Which of the crystals that contain iron has the wanted density of states near the Fermi level

We look for a density of states near the Fermi level of 0.77 states/eV per atom, within 0.02 states/eV per atom, among 10 crystals that contain iron. Each candidate gets its own PBE calculation in Quantum ESPRESSO 7.5. For each candidate, the mean nearest-neighbour distance is known from earlier calculations. The table shows these values.

```
candidate,structure,mean nearest-neighbour distance (Å)
CrFeB8,C2/m,1.78
Fe2Co3Au3,Pmmm,2.62
La2AlFeO6,P4/mmm,2.07
FePdPt,P3m1,2.64
FeCo2Pd,P4mm,2.50
FeRuSi4,P4/mmm,2.34
FeCoNiPd,Pmmm,2.57
FeB,I4_1/amd,1.97
Al3GaFeNi3,P4mm,2.49
FeNi2Pt,P-6m2,2.52
```

Earlier results for crystals that contain iron show that a larger mean nearest-neighbour distance mostly goes with a higher density of states near the Fermi level. This guides the choice among these candidates.

We start with FeB, which gives 0.68 states/eV per atom. The value falls short. A larger mean nearest-neighbour distance should help, so La2AlFeO6 (2.07 Å) is next. It gives 0.27 states/eV per atom. Contrary to the rule of thumb, La2AlFeO6 moved the result away from the target. The mean nearest-neighbour distance does not account for everything. More candidates follow. Since the result is too low, the next choice is FePdPt, with a larger mean nearest-neighbour distance of 2.64 Å. The calculation gives 0.77 states/eV per atom. This is within the tolerance. The search is complete.